The minimum optical phonon frequency of crystals that contain indium: a screening for a target value

Among 11 crystals that contain indium, the aim is to find one with a minimum optical phonon frequency of 76.02 cm⁻¹, within 4.00 cm⁻¹. The minimum optical phonon frequency is calculated with PET-OMat-S in UPET, one candidate at a time.

The table below lists the bulk modulus for each candidate. These values come from earlier calculations.

```
candidate    structure  bulk modulus (GPa)
YAlInN3           P3m1              170.64
In4NiAg         P4/mmm               52.96
CrInO3             R3c              167.89
In2NiO4         spinel              136.76
InB5P6              Cm              121.72
AlIn6Sb5As2        R3m               40.55
Mg2InCuS4        I-42m               59.61
GaIn4Sb3As2        R3m               41.16
GaIn2SbAs2       I-4m2               46.78
YSc2In3N6           C2              163.59
ScInPN            P3m1               87.56
```

Earlier results for crystals that contain indium show that a higher bulk modulus mostly goes with a higher minimum optical phonon frequency. This trend guides the choice of candidates. The first candidate is GaIn4Sb3As2. Its minimum optical phonon frequency comes out as 25.13 cm⁻¹. This result is too low. A crystal with a higher bulk modulus is taken next. This is InB5P6, with a bulk modulus of 121.72 GPa, and it gives 61.07 cm⁻¹. Drawing a straight line through the two latest results gives a bulk modulus of roughly 155.23 GPa. Among those left, YSc2In3N6 lies nearest, at 163.59 GPa. It yields 112.67 cm⁻¹. Fitting a straight line through the last two results points to a bulk modulus of about 133.85 GPa. In2NiO4 is the closest candidate left, at 136.76 GPa, and gives 74.58 cm⁻¹. It meets the target of 76.02 cm⁻¹ within the tolerance. The search ends after four runs.